This workflow searches for the biaxial strain in the (111) plane that brings the Fermi velocity of CeN (rock salt) to 2.24 ×10⁵ m/s (tolerance 0.01 ×10⁵ m/s). Each run is an r2SCAN calculation in GPAW 26.7.0. Calculations can be carried out only at -1, -0.5, 0, +0.5 and +1 %, so any answer is restricted to these settings.

We start at 0 %, which gives 2.14 ×10⁵ m/s. Since the value is too low and one run gives no sense of direction, -0.5 % is tried next. The result is 2.19 ×10⁵ m/s. The last two runs, joined by a straight line, point to about -1.00 %. Running at the nearest available setting, -1 %, gives 2.24 ×10⁵ m/s. This lies within the tolerance, so the search ends.